## LaSc3O6 (Imm2): finding the biaxial strain in the (010) plane that gives a wanted volume per atom

This entry tracks a search for the biaxial strain in the (010) plane that brings the volume per atom of LaSc3O6 (Imm2) to 12.704 Å³, within 0.010 Å³, using r2SCAN calculations in VASP 6.6.1. Bear in mind that we can only look at -1, -0.5, 0, +0.5 and +1 %, since those are the settings for which runs can be done here.

The search begins at 0 %, which gives 12.588 Å³. The value so far is too low. Since stretching a crystal usually gives it more volume, the next setting to try is +1 %, which gives 12.730 Å³. Since the runs at 0 % and +1 % bracket the target, we tried +0.5 %, which lies between them, and obtained 12.658 Å³. Neither +0.5 % nor +1 % gives a result within the tolerance, although these two neighbours enclose the target of 12.704 Å³. A straight line between their results reaches the target near +0.82 %. The best available setting is +1 %, which gives 12.730 Å³.